The longitudinal speed of sound of Si3Sn (Fmm2) is to be brought to 6.347 km/s, within 0.050 km/s, by choosing the share of Sn replaced by Ge. Calculations use r2SCAN in the unnamed plane-wave code. Only the settings 0, 33.3, 66.7 and 100 % are available for calculation.

The search starts at 0 %, which gives 6.067 km/s. At the starting setting, which lies at one end of the range, the value came out too low. All remaining candidates lie on one side of this setting. Of these, 66.7 % was run next. Its result is 6.682 km/s. A linear estimate gives about 30 %. The nearest setting that can be used is 33.3 %. It gives 6.348 km/s. The deviation from 6.347 km/s is within the tolerance. In total, the search took three runs.